We want to find the biaxial strain in the (0001) plane that brings the volume per atom of SiO2 (P3_221) to 13.270 Å³, with a tolerance of 0.040 Å³, using PET-OMat-S calculations in UPET 0.3.1. We are restricted to the settings 0, +1.2, +2.4 and +3.6 %, and no other runs can be performed.

Our first run is made at +3.6 %, and it gives 14.102 Å³. At this stage the value is too high. It is known that stretching a crystal usually gives it more volume, and so the setting +2.4 % should bring the value closer to the target. The run gives 13.827 Å³.

A straight line through the last two runs reaches the target at about 0.0 %. The nearest available setting is 0 %, and it gives 13.290 Å³. This falls within the tolerance, and with it the search ends after three runs in all.